**Dependence of the band gap of AlGaIn2P4 (P-4m2) on biaxial strain in the (001) plane**

The aim was to find the biaxial strain in the (001) plane that brings the band gap of AlGaIn2P4 (P-4m2) to 1.773 eV, within 0.005 eV. The calculations used r2SCAN in VASP. No setting other than -1, -0.5, 0, +0.5 and +1 % is accessible to the calculations.

The starting point was 0 %, which gave 1.752 eV. The value was too low, but one run cannot show the direction. We therefore ran a second calculation at +1 % and obtained 1.704 eV. A linear estimate from the last two runs places the target near -0.44 %. We used the nearest available setting, -0.5 %, and obtained 1.774 eV. This lies within the tolerance of the target value. No further runs are needed.